Question: at which strain along [001] under uniaxial stress does the band gap of NaBiO2 (C2/c) reach 1.209 eV, within 0.005 eV? Answered by calculations with PBE in VASP 6.6.1. Available settings for the runs: -1.5, -0.75, 0, +0.75 and +1.5 %. No other values can be run.

Run 1, at 0 %, gives 1.182 eV. Result too low, direction unknown from one point. Run at +1.5 % gives 1.127 eV. The last two runs, joined by a straight line, put the target near -0.74 %. At -0.75 %, the nearest setting, the result is 1.208 eV. The target was 1.209 eV, and this result is within tolerance. Done.